The question is which biaxial strain in the (100) plane brings the mean nearest-neighbour distance of TiTaSi4 (Amm2) to 2.498 Å, within 0.001 Å. It is answered by PBEsol calculations carried out with VASP 6.6.1. Runs are available at -1.6, -0.8, 0, +0.8 and +1.6 % and at no intermediate or further settings.

A first run at 0 % results in 2.503 Å. Because stretching a crystal usually moves its atoms apart, a value that is too high indicates which side to search. The next setting was -0.8 %, and the result was 2.498 Å. This meets the target within the tolerance. The search stops here, with two runs made in total.